Calculations with PBE (VASP) were used to establish which strain along [110] under uniaxial stress brings the mean nearest-neighbour distance of Sr2HfRuO6 (I4/m) to 2.1406 Å, with a tolerance of 0.0010 Å. Runs are restricted to -2.4, -1.2, 0, +1.2 and +2.4 %.

The first run, at -2.4 %, gives 2.1210 Å. So far the result is too low, and stretching a crystal usually moves its atoms apart. The search therefore moves to 0 %, where the value is 2.1376 Å. A further step in the same direction, to +2.4 %, gives 2.1436 Å. From a straight line through the two most recent results, the target should be met at roughly +1.2 %. At +1.2 %, the nearest available setting, the result is 2.1407 Å. With this value inside the tolerance, the search is complete.